## Target strain normal to the plane of GaInSb2 (R3m): search over biaxial strain in the (0001) plane

For GaInSb2 (R3m), the biaxial strain in the (0001) plane is to be found at which the strain normal to the plane equals -1.3 % to within 0.1 %. The question is answered by calculations with PBE, using VASP. No settings other than -2.4, -1.2, +1.2 and +2.4 % were considered in the calculations.

The search is started at -2.4 %, where 1.2 % is obtained. The next run used -1.2 %, which gave 0.6 %. This setting was chosen on the side indicated by physics, since a crystal that is stretched in a plane usually gets thinner across it and the preceding value was too high. A straight line through the last two runs reaches the target at about +2.6 %. The nearest available setting is +2.4 %, which gives -1.3 %. The target -1.3 % is thereby reached within the tolerance, and no further runs were made.

A complete record of the runs, arranged in the order in which they were made, is given in the table below.

```
strain (%)	normal strain (%)
-2.4	1.2
-1.2	0.6
2.4	-1.3
```